Search over biaxial strain in the (0001) plane for a target volume per atom of AlGa3P4 (R3m)

At which biaxial strain in the (0001) plane does the volume per atom of AlGa3P4 (R3m) reach 22.01 Å³, within 0.06 Å³? Calculations with PBE in SIESTA are used to find it. Only the settings -1.2, 0, +1.2 and +2.4 % are available for runs.

Starting at 0 % gives 21.20 Å³. The result so far is too low, and stretching a crystal usually gives it more volume. This points to +2.4 %. Result: 22.00 Å³. This is within the tolerance, and the search ends after two runs.